# The share of Sn replaced by Sb required for a set lattice parameter c in Ti2Sn (P6_3/mmc)

The task is to determine the share of Sn replaced by Sb that brings the lattice parameter c of Ti2Sn (P6_3/mmc) to 5.562 Å, allowing a deviation of 0.001 Å. Each run is a PBEsol calculation in the unnamed code. Consider only 0, 6.25, 12.5 and 25 %, since runs at any other setting are not possible here.

We begin at 12.5 % and obtain 5.559 Å.

The result falls short of the target. With only one run the direction is unknown, so we calculate at 6.25 % as well and obtain 5.562 Å.

Since this agrees with the target 5.562 Å within the tolerance, the search stops here.